The task is to determine the strain along [110] under uniaxial stress that brings the density of ScN (rock salt) to 4.165 g/cm³ ± 0.006 g/cm³, by calculations with RPBE in VASP 6.6.1. The accessible settings are limited to -3.6, -2.4, -1.2 and 0 %.

A first calculation at 0 % yields 4.152 g/cm³.

The value so far is too low. Since stretching a crystal usually lowers its density, the next setting is -1.2 %. It gives 4.184 g/cm³.

The results for -1.2 % and 0 %, two neighbouring settings, enclose the target of 4.165 g/cm³, yet neither is within the tolerance. No setting is found. The best available is 0 %, with 4.152 g/cm³. Linear interpolation between the two suggests about -0.5 %.